**Choice of thickness of a film with (11-20) faces for a set net spin moment per atom of FeNi (WC type)**

Which thickness of a film with (11-20) faces gives FeNi (WC type) a net spin moment per atom of 1.701 μB? The tolerance is 0.007 μB. Runs with PBEsol in GPAW settle this. Runs are available only at the following settings: 3.7, 4.9, 6.2 and 7.4 Å.

Run one is at 6.2 Å. It gives 1.731 μB. The target is lower. With one run only, the way to go is unclear. The next run is at 4.9 Å. It gives 1.775 μB. The last step went the wrong way. The next run is on the other side, at 7.4 Å. It gives 1.704 μB. This is close enough to the target. No further runs are needed.